A search among crystals that contain gallium for a chosen minimum direct gap

My question here is which of 13 crystals that contain gallium reaches a minimum direct gap of 0.526 eV, with a tolerance of 0.030 eV. I answered it by calculating candidates one after another with optB88-vdW in VASP. The atomic positions and cell shapes are those obtained by an earlier relaxation with PBE+D3(BJ). For each candidate the mean atomic mass is already known. It is listed in the following table.

| candidate | structure | mean atomic mass (u) |
|---|---|---|
| GaInS2 | R3m | 62.2 |
| Ga7InSe8 | P3m1 | 77.2 |
| GaInTeSe | P3m1 | 97.8 |
| Ga2SeS | P-3m1 | 62.6 |
| GaInSeS | P-6m2 | 73.9 |
| Ga2TeSe | P3m1 | 86.5 |
| GaInSeS | P3m1 | 73.9 |
| GaInSe2 | P6_3mc | 85.6 |
| Ga2SeS | P-6m2 | 62.6 |
| GaInS2 | P-3m1 | 62.2 |
| GaCuCl4 | P2/m | 45.8 |
| Ga8TeSe7 | P3m1 | 77.4 |
| Ga2TeSe | P6_3mc | 86.5 |

Among crystals that contain gallium, a higher mean atomic mass has mostly gone together with a smaller minimum direct gap in earlier results, and I let this guide my choice.

The search starts with Ga8TeSe7. Its minimum direct gap is 0.448 eV. Too low. The next choice is therefore GaInSeS (P-6m2), with a lower mean atomic mass of 73.9 u. Its result is 0.533 eV. I stop here, since this crystal meets the target of 0.526 eV.